**Search among crystals of space group P-42m for a given volume per atom**

Question: which of 13 crystals of space group P-42m has a volume per atom of 10.8 Å³, within 0.8 Å³? The volume per atom is calculated with PET-MAD-S 1.6 in UPET 0.3.1, one candidate at a time.

Candidates and their known mean atomic mass:

| candidate | mean atomic mass (u) |
|---|---|
| Si2Ge5Sn | 67.3 |
| Y4P2Se2S | 67.5 |
| In5CuSe8 | 90.7 |
| ScAl5Ga2N8 | 27.0 |
| AlGaB2As4 | 52.3 |
| GeSnPb6 | 179.3 |
| Y2TiAlN4 | 38.6 |
| Ta2SiGe4Pb | 111.0 |
| BaNaGaIn2P4 | 64.8 |
| Ga4Sb2AsP | 78.5 |
| MgZn2CdS4 | 49.5 |
| ScAlGa2N4 | 33.4 |
| In4AsPN2 | 74.1 |

Trend for crystals of space group P-42m from earlier results: higher mean atomic mass, mostly larger volume per atom. The search follows this trend.

The first candidate is Si2Ge5Sn. Its volume per atom comes out as 23.5 Å³.

Above target, so the next choice is ScAlGa2N4, with a lower mean atomic mass of 33.4 u. It yields 11.9 Å³.

A straight line through the last two results puts the target at a mean atomic mass of about 30.2 u. Of the remaining candidates, ScAl5Ga2N8 comes nearest (27.0 u). It gives 11.1 Å³.

With a deviation from 10.8 Å³ inside the tolerance, this crystal is the one sought.